The density of ThReB4 (Cmmm) is to be brought to 11.540 g/cm³, within 0.020 g/cm³, by choosing the biaxial strain in the (001) plane. The calculations use the unnamed code with PBEsol. Calculations can be done at -1, 0, +1 and +2 % and at no other setting.

Starting at 0 %, the result is 11.700 g/cm³.

It is known that stretching a crystal usually lowers its density. With the current value too high, the search continues at +2 %, which yields 11.389 g/cm³.

A straight line through the two latest results crosses the target near +1.0 %. The closest available setting is +1 %, and it yields 11.541 g/cm³.

This is within the tolerance, and the search ends.